Which of the crystals that contain calcium has the Young's modulus we want

Among 8 crystals that contain calcium, is there one whose Young's modulus comes to 36.81 GPa, within 4.00 GPa? The Young's modulus of each candidate is worked out in turn, using PBE in VASP. The mean nearest-neighbour distance of every candidate is known from earlier calculations and is listed here.

```
candidate            structure  mean nearest-neighbour distance (Å)
CaCdPCl                   Pmm2                                2.628
CaSnO3        cubic perovskite                                2.202
Ca3PF3                   Pm-3m                                2.651
Sr2CaMgC4O12                Pm                                1.522
Ca3AsN                   Pm-3m                                2.583
CaNbAsO6                  P312                                1.947
Ca3SbAs                   Pmm2                                3.005
CaSn3Se2S2              P4/mmm                                2.964
```

Previous results for crystals that contain calcium suggest a useful rule: where the mean nearest-neighbour distance is larger, the Young's modulus is mostly lower. The search makes use of this. The first candidate is CaSnO3, with a Young's modulus of 209.52 GPa. To bring the value down, the next choice has a larger mean nearest-neighbour distance: Ca3SbAs, at 3.005 Å, giving 27.36 GPa. A straight line through the last two results puts the target at a mean nearest-neighbour distance of about 2.963 Å. The nearest of the remaining candidates is CaSn3Se2S2, at 2.964 Å, and it gives 73.41 GPa. So the search stops short. Taken together with the rule that has guided it, the results so far place the wanted mean nearest-neighbour distance between 2.964 Å and 3.005 Å, and not one of the candidates left to try lies there. Of everything calculated, Ca3SbAs came nearest, with 27.36 GPa.